The goal was to identify which of 12 crystals of space group Imm2 has a density of 12.5 g/cm³ to within 0.3 g/cm³. For this purpose, the density was calculated with PET-OMat-S in UPET 0.3.1, one candidate after another. As a guide to the search, the table below lists the mean atomic mass of each candidate, which is already known.

```
candidate    mean atomic mass (u)
Ga2BAs2P                       55
Lu3NiPt2Bi3                   178
RbLaAs                        100
Hf3SiO4                        78
Ga5Sb4N                        85
Ga2InAsP2                      65
Ta5MoC3N3                      90
Mg3CdSn2O8                     39
Ga3P2N                         48
Sc2Al2GaN5                     28
Mg4CdSe4S                      56
TbYAl8                         46
```

Among crystals of space group Imm2, earlier results indicate that a higher mean atomic mass is mostly accompanied by a higher density. This relation was used to select the next candidate.

1. The initial calculation, for Mg3CdSn2O8, gives 5.2 g/cm³.
2. This is below the target, so we turned to a crystal with a higher mean atomic mass, namely RbLaAs (100 u), which gives 4.8 g/cm³.
3. Against the rule of thumb, RbLaAs yields a value further from the target, so the mean atomic mass alone cannot account for the trend. We continued with the candidates still left. As the value lies below the target, the search continued with Lu3NiPt2Bi3, which has a higher mean atomic mass of 178 u and gives 12.4 g/cm³.

This crystal is therefore the one sought, and the search ended after three runs.